Searching among crystals that contain lead for a crystal with a chosen band gap

Which of 10 crystals that contain lead has a band gap of 3.432 eV, to within 0.090 eV? The band gap is calculated for one candidate after another with LDA in the unnamed code. Listed here is formation energy for the candidates, as found in earlier calculations.

```json
[
  {"candidate": "BaZr2PbO6", "structure": "Pmm2", "formation energy (eV/atom)": -3.2084},
  {"candidate": "CaZr2PbO6", "structure": "Pmm2", "formation energy (eV/atom)": -3.1462},
  {"candidate": "CaGeSnPb5O2", "structure": "Amm2", "formation energy (eV/atom)": -0.6222},
  {"candidate": "CsPbBr3", "structure": "cubic perovskite", "formation energy (eV/atom)": -1.5015},
  {"candidate": "SrCaTi4Pb2O12", "structure": "I4/mmm", "formation energy (eV/atom)": -3.0632},
  {"candidate": "CaHf2PbO6", "structure": "P4/mmm", "formation energy (eV/atom)": -3.1475},
  {"candidate": "SrZr2PbO6", "structure": "Pmm2", "formation energy (eV/atom)": -3.1881},
  {"candidate": "Cs2Pb2I3Cl3", "structure": "Pmmm", "formation energy (eV/atom)": -1.4538},
  {"candidate": "SnPbO3", "structure": "cubic perovskite", "formation energy (eV/atom)": -1.6436},
  {"candidate": "LaAlSnPbO6", "structure": "F-43m", "formation energy (eV/atom)": -2.6257}
]
```

Guiding the choice is a rule from earlier results for crystals that contain lead: as formation energy rises, band gap mostly falls. The search begins with CaZr2PbO6, which gives 3.294 eV. Since the result is too low, BaZr2PbO6 is chosen next for its lower formation energy of −3.2084 eV/atom, and it gives 3.390 eV. This crystal is the one that was looked for, and the search ends here.